Goal: among 12 crystals that contain gallium, one with a band gap of 1.684 eV, within 0.100 eV. I run HSE03 in the unnamed code on the candidates one after the other. The structures are not relaxed at this level. I took them from a PBE relaxation done beforehand. Candidates with their mean atomic mass, known in advance:

| candidate | mean atomic mass (u) |
|---|---|
| Ga3As2P (Imm2) | 65.00 |
| Ga3InSb4 (R3m) | 101.38 |
| GaPO4 (P3_121) | 27.45 |
| YGa2N3 (P-3m1) | 45.06 |
| GaInCdSe4 (I-4) | 87.55 |
| ScGaInSb3 (I4mm) | 99.13 |
| GaBP2 (P3m1) | 35.62 |
| Al2Ga3In3N8 (Cm) | 44.98 |
| Ti2GaCuSe6 (P4/mmm) | 70.28 |
| AlGa2In2Sb5 (R3m) | 100.49 |
| AlGa2AsP2 (P3m1) | 50.55 |
| AlGa2N3 (R3) | 34.74 |

For crystals that contain gallium, earlier results suggest that when the mean atomic mass is higher, the band gap is mostly smaller. That guides my next pick.

Starting with Ga3InSb4, I get a band gap of 0.000 eV.

To bring the value up I chose Ti2GaCuSe6, whose mean atomic mass of 70.28 u is lower. Its result is 0.000 eV.

The result is below the target, so I picked Al2Ga3In3N8, with a lower mean atomic mass of 44.98 u. Result: 1.656 eV.

Close enough to 1.684 eV. This is the one.